## Target mean nearest-neighbour distance of HfPtTe4 (P2/m) and the corresponding pressure

A mean nearest-neighbour distance of 2.755 Å, within 0.001 Å, was sought for HfPtTe4 (P2/m) by varying the pressure. All runs were performed with r2SCAN+D3(BJ) in the unnamed code. Calculations can be performed only at the following settings: 0, 1, 2 and 4 GPa.

The calculation at 2 GPa, the first of the series, gave 2.745 Å. The result up to this point was too low. This, together with the fact that pressure usually brings the atoms closer together, led to 0 GPa being calculated next, and 2.755 Å was obtained. This result is within the tolerance, so the search was concluded.